### Among crystals that contain zinc, one crystal with the wanted band gap

The aim is to find, among 11 crystals that contain zinc, one with a band gap of 2.2 eV within 0.1 eV. Candidates are calculated one at a time with r2SCAN+rVV10 in VASP 6.6.1. The structures used were those relaxed previously with PBEsol, a separate method. For all candidates the mean atomic mass is known in advance, as listed here.

\begin{tabular}{lrr}
\hline
candidate & structure & mean atomic mass (u) \\
\hline
ZnCo2C & Heusler & 48.81 \\
KZnSb & P6\_3mc & 75.41 \\
Zn5PbSe4S2 & Cm & 76.18 \\
ZnNiTe2 & R3m & 94.82 \\
ZnHgSeO & P3m1 & 90.23 \\
ZnCu & R-3m & 64.46 \\
Zn4SiGeO8 & P3m1 & 35.02 \\
La2ZnSiO6 & P4/mmm & 46.73 \\
ZnS & zinc blende & 48.72 \\
Ti3Zn5 & P4/mmm & 58.81 \\
Zn4HgTe5 & R3m & 110.01 \\
\hline
\end{tabular}

For crystals that contain zinc, previous results indicate that the band gap is mostly smaller where the mean atomic mass is higher. Candidates are chosen accordingly.

The search begins with Ti3Zn5. Its band gap is calculated as 0.0 eV. As the value is below the target, Zn4SiGeO8 is tried next, having a lower mean atomic mass (35.02 u). It yields 2.5 eV. From a straight line through the last two points, a mean atomic mass of about 37.87 u is expected to meet the target. La2ZnSiO6 comes closest at 46.73 u and gives 1.0 eV. Status: no match. Wanted mean atomic mass: between 35.02 u and 46.73 u, as inferred from the results so far and the search rule. Untried candidates in that range: none. Closest result: Zn4SiGeO8, 2.5 eV.